The aim is a shear modulus of 45 GPa (within 1 GPa) among 13 crystals that contain platinum. rev-vdW-DF2 calculations in CP2K 2026.2 treat one candidate at a time.

Previously calculated values of the volume per atom for all candidates are collected in the table that follows.

```
candidate	structure	volume per atom (Å³)
PtWTe4	P2/m	27.409
PtSnS4	P2/m	20.887
PtSnSe2S2	P2/m	22.643
Ag3Pt	Cu3Au type	16.966
PtSnS4	P3m1	21.322
HfPtSe2S2	P2/m	22.011
PtIrSi2	Pmn2_1	14.823
Li2PtO2	Immm	10.757
PtMoSe4	C2/m	21.599
PtPb	NiAs type	23.548
TiPtSe2S2	P2/m	20.750
ScPt	CsCl type	17.684
PtReS4	C2/m	18.360
```

Within crystals that contain platinum, previous results link a larger volume per atom mostly to a lower shear modulus. The next candidate is chosen with this in mind.

The calculation for PtSnS4 (P3m1) comes first and returns 26 GPa.

Next is ScPt, whose volume per atom of 17.684 Å³ is smaller. Its result is 45 GPa.

With this, the crystal sought is found after two runs.